**WMoO6 (Fm-3m): biaxial strain in the (001) plane required for a given band gap**

Question: at which biaxial strain in the (001) plane does the band gap of WMoO6 (Fm-3m) reach 0.589 eV, within 0.004 eV? Answered by calculations with r2SCAN in VASP. The admissible settings are -2.4, -1.2, 0, +1.2 and +2.4 %, and no others.

The first run is at 0 % and gives 0.494 eV.

The result falls short of the target. To find the direction, a second run is made at -2.4 %, giving 0.599 eV.

The target lies between the results at -2.4 % and 0 %, so -1.2 %, between them, is next. It gives 0.588 eV.

That meets the target of 0.589 eV within the tolerance, so no further run is needed.